To find the share of Al replaced by Ni at which Al (R-3m) has a volume per atom of 13.093 Å³ (within 0.200 Å³), I ran PBE calculations in VASP 6.6.1. The set of possible settings is fixed: 0, 33.3, 50, 83.3 and 100 %.

I started at 33.3 %, which gives 13.466 Å³. Too high, and one result says nothing about the direction. The next run, at 83.3 %, gives 11.171 Å³.

The results at 33.3 % and 83.3 % fall on either side of the target, so 50 % was chosen between them. It gives 12.405 Å³. No available setting hits 13.093 Å³ within the tolerance. The target falls between 33.3 % and 50 %, and of these 33.3 % comes closest with 13.466 Å³. Linear interpolation between them puts the target at roughly 39 %.